Search over biaxial strain in the (11-20) plane for a target band gap in GaAlP2 (R3m)

At what biaxial strain in the (11-20) plane does the band gap of GaAlP2 (R3m) come to 1.441 eV, within 0.020 eV? To answer this, we ran calculations with PBE+D3(BJ) in CP2K 2026.2 at a sequence of settings. The structures used here were relaxed beforehand with PBE. Only the settings 0, +1, +2 and +3 % were available for runs, and no values between them have been computed.

At 0 %, the first calculation returned 1.600 eV. Since the first result was too high and had come from a setting at the edge of the range, every remaining candidate lay on a single side of it. The search moved to +1 %, and this run gave 1.547 eV.

From a linear estimate based on the last two runs we expected the target at about +3.0 %, so we ran at +3 %, the closest setting available, and obtained 1.397 eV. Following a straight line through the previous two results, we expected to meet the target at about +2.4 %. The closest available setting, +2 %, gave 1.498 eV. The search ended without a setting that meets the tolerance. The target of 1.441 eV lies between the results for the neighbouring settings +2 % and +3 %, but neither comes close enough, and the nearer of the two is +3 % with 1.397 eV. A straight line between the two results reaches the target at about +2.6 %.

The following table gathers the runs covered so far and keeps them in the order in which they were done.

```
strain (%)  band gap (eV)
0                   1.600
1                   1.547
3                   1.397
2                   1.498
```